It is asked at which biaxial strain in the (100) plane the volume per atom of Si4GeC5 (Cm) reaches 11.43 Å³, within 0.04 Å³. The question is answered by calculations with r2SCAN in VASP 6.6.1. The settings open to calculation are restricted to 0, +1.5, +3 and +4.5 %.

The first run, at +4.5 %, gives 11.74 Å³. Because the current result is too high and stretching a crystal usually gives it more volume, the search proceeds to +3 %. The value found there is 11.45 Å³. The deviation from the target of 11.43 Å³ is within the tolerance, so the search stops here, after two runs in all.